A crystal with a chosen band gap among crystals that contain aluminium

I looked for a crystal with a band gap of 1.144 eV, within 0.070 eV, among 11 crystals that contain aluminium, working through them one at a time with PBEsol in SIESTA. Each candidate's formation energy was already available from earlier calculations, and the table below lists them.

```
candidate	formation energy (eV/atom)
Sc2AlGaO6 (Cm)	-3.086
AlAs (zinc blende)	-0.458
TiAlRhRu (P4mm)	-0.923
YAlN2 (P3m1)	-1.502
Al6P5N (C222)	-0.653
Al2Ge (CdI2 type)	0.092
Sr4Li4Al3Sn (P3m1)	-0.237
Al4Sb3N (P-43m)	-0.168
AlIn3Cd2O8 (R-3m)	-1.855
GaAl3As4 (R3m)	-0.425
AlWMo3S8 (R3m)	-1.050
```

Since earlier results for crystals that contain aluminium show that a higher formation energy mostly comes with a smaller band gap, I let this guide the choice.

1. I started with Al2Ge, whose band gap came out at 0.000 eV.
2. The value fell short, so I went on to TiAlRhRu, whose formation energy of -0.923 eV/atom is lower. It came out at 0.000 eV.
3. Since the result was below the target, I moved to AlIn3Cd2O8, with a lower formation energy of -1.855 eV/atom, and got 1.152 eV.

This is therefore the crystal the search was meant to find, reached after three runs.